# A crystal with a set maximum zone-centre phonon frequency without LO shift, chosen from crystals of space group Fd-3m

Which of 12 crystals of space group Fd-3m has a maximum zone-centre phonon frequency without LO shift of 719 cm⁻¹, within 30 cm⁻¹? The maximum zone-centre phonon frequency without LO shift is calculated with PBEsol in VASP 6.6.1, one candidate at a time.

Earlier calculations give the following mean nearest-neighbour distance for each of the candidates.

```
candidate  mean nearest-neighbour distance (Å)
Lu2Hf2O7                                  2.10
AlAg                                      2.79
VW                                        2.65
AlTlO2                                    2.13
AlAu                                      2.79
AlIn                                      3.04
CsAlS2                                    2.69
Sc2Si2O7                                  1.85
Pd                                        2.68
Al3S4                                     2.33
AlCu                                      2.59
PbS2                                      2.67
```

Since earlier results for crystals of space group Fd-3m show that those with a larger mean nearest-neighbour distance mostly have a lower maximum zone-centre phonon frequency without LO shift, the mean nearest-neighbour distance of each candidate offered a guide to where its maximum zone-centre phonon frequency without LO shift would lie.

Starting with AlAu, the calculation gives 213 cm⁻¹.

With the value too low, a candidate with a smaller mean nearest-neighbour distance follows. AlTlO2, whose mean nearest-neighbour distance is 2.13 Å, gives 960 cm⁻¹.

The last two results, joined by a straight line, point to a mean nearest-neighbour distance of about 2.34 Å. Running Al3S4 (2.33 Å), the nearest remaining, gives 397 cm⁻¹.

For reference, the mean nearest-neighbour distance sought lies in the interval from 2.13 Å to 2.33 Å, as follows from the results so far and the rule used to choose candidates. The untried candidates all lie outside this interval. The search therefore closes without a match, and the closest computed value is 960 cm⁻¹, for AlTlO2.